### Strain along [1-100] under uniaxial stress required for a target mean nearest-neighbour distance in NbS (NiAs type)

Calculations with PET-MAD-S 1.6 in UPET determine the strain along [1-100] under uniaxial stress at which NbS (NiAs type) has a mean nearest-neighbour distance of 2.5306 Å, to within 0.0002 Å. The available settings are limited to -3, -1.5, 0, +1.5 and +3 %.

At 0 % the result is 2.5300 Å. Stretching a crystal usually moves its atoms apart. With the value too low, the next run uses +1.5 % and gives 2.5310 Å. The search stops with no accepted setting. The results for 0 % and +1.5 %, which are neighbouring settings, enclose the target of 2.5306 Å, but both miss the tolerance. +1.5 % gives the nearest value, 2.5310 Å. A linear estimate places the target near +0.9 %.